# Reaching a set volume per atom in ScP (rock salt) by adjusting the pressure

Which pressure brings the volume per atom of ScP (rock salt) to 17.164 Å³, give or take 0.100 Å³? The answer comes from PBEsol calculations in Quantum ESPRESSO. At present, the runs are limited to 0, 4, 8, 12 and 16 GPa.

At 0 GPa, the starting run gives 18.053 Å³. The value so far is too high. Since pressure lowers the volume per atom, the next run uses 8 GPa, which gives 16.877 Å³. The target lies between the results at 0 GPa and 8 GPa, so the next run is at 4 GPa, between the two. It gives 17.419 Å³. Neither 4 GPa nor 8 GPa gives a result within the tolerance, even though these neighbouring settings enclose the target of 17.164 Å³. The better of the two is 4 GPa, at 17.419 Å³. A linear estimate between them puts the target at about 5.9 GPa.